## Selecting from crystals of space group Cm by volume per atom

The search covers 9 crystals of space group Cm, and ends when a candidate with a volume per atom of 22.7 Å³, within 0.8 Å³, is found. Each vdW-DF-C09 calculation is done in SIESTA 5.4.2. The candidates are listed below with their mean atomic mass, which is already known.

```
candidate     mean atomic mass (u)
Al7InAs3P5                    42.7
YBi2SbS6                      82.1
AlB3PN3                       16.6
SiSn2Pb                      118.2
Ga5InN6                       45.6
HgCdTe2                      142.1
CuAgSi4P6                     39.1
GaSb3Te2SeS3                  86.5
LaScTi2O6                     37.6
```

For crystals of space group Cm, previous results suggest that the volume per atom is mostly larger when the mean atomic mass is higher, and the candidates are chosen with this in mind.

The search starts with SiSn2Pb, which gives 32.9 Å³. Since this lies above the target, the next candidate is YBi2SbS6, with a lower mean atomic mass of 82.1 u. It gives 24.9 Å³. This is too high, so a crystal with a lower mean atomic mass is tried next: Al7InAs3P5, whose mean atomic mass is 42.7 u. It gives 22.4 Å³. That matches the target of 22.7 Å³, and the search stops after three runs.